The runs below search 10 crystals with the wurtzite structure for one with an elastic constant C12 of 181.87 GPa, within 6.00 GPa. Candidates are taken in turn, and each is calculated with CHGNet 0.3.0 in the chgnet package. For each candidate, the mean nearest-neighbour distance is already available from earlier calculations and is collected in the table that follows.

```
candidate  mean nearest-neighbour distance (Å)
WN                                      2.0408
AlP                                     2.3853
AlAs                                    2.4803
ZnSe                                    2.4849
AlSb                                    2.6903
ZnS                                     2.3616
AlN                                     1.9025
GaSb                                    2.6873
ZnO                                     2.0032
InN                                     2.1866
```

In earlier results for crystals with the wurtzite structure, a lower elastic constant C12 mostly appears together with a larger mean nearest-neighbour distance, and the search used this relation to decide which candidates to calculate. Calculating InN first yields an elastic constant C12 of 74.76 GPa. Since the value lies below the target, the search moves to a smaller mean nearest-neighbour distance and takes AlN (1.9025 Å), which yields 181.64 GPa. That result matches the target of 181.87 GPa, so this crystal is the one that was sought.